This search covers 11 crystals of the Cu3Au type. It looks for a maximum zone-centre phonon frequency without LO shift of 112 cm⁻¹, within 3 cm⁻¹. Each run is a rev-vdW-DF2 calculation in CP2K for a single candidate. For each candidate, the volume per atom was calculated earlier. The table below collects these values.

| candidate | volume per atom (Å³) |
|---|---|
| LaPb3 | 31.3 |
| TaPd3 | 15.4 |
| Al3Rh | 14.5 |
| AgPt3 | 15.8 |
| ScPd3 | 15.8 |
| YSn3 | 26.9 |
| YGa3 | 19.5 |
| YPt3 | 17.3 |
| ZnPt3 | 15.0 |
| TiPd3 | 14.9 |
| ZnAg3 | 16.8 |

The choice of candidates relies on earlier results for crystals of the Cu3Au type. There, the maximum zone-centre phonon frequency without LO shift mostly falls as the volume per atom rises. Those with a larger volume per atom mostly have a lower maximum zone-centre phonon frequency without LO shift.

1. The search starts with ScPd3. The calculated maximum zone-centre phonon frequency without LO shift is 213 cm⁻¹.
2. The value lies above the target. So the next candidate should have a larger volume per atom. YSn3 is chosen, at 26.9 Å³. Its result is 140 cm⁻¹.
3. The last two results define a straight line. It reaches the target near a volume per atom of 31.2 Å³. LaPb3 is the nearest candidate left, at 31.3 Å³. It gives 110 cm⁻¹.

The tolerance is met. This crystal is the result of the search.